The question is at which biaxial strain in the (100) plane the effective hole mass of ZrHf3Se3S5 (Cm) reaches 0.306 mₑ, within 0.002 mₑ. Calculations with r2SCAN+D3(BJ) in VASP answer it. Calculations are available only at -1, -0.5, 0, +0.5 and +1 %, so the answer must be chosen from these settings.

At -0.5 %, the starting point, the result is 0.301 mₑ. The value is below the target. As a single point gives no direction, the next run is at 0 %, which yields 0.306 mₑ. With this result inside the tolerance, the search stops.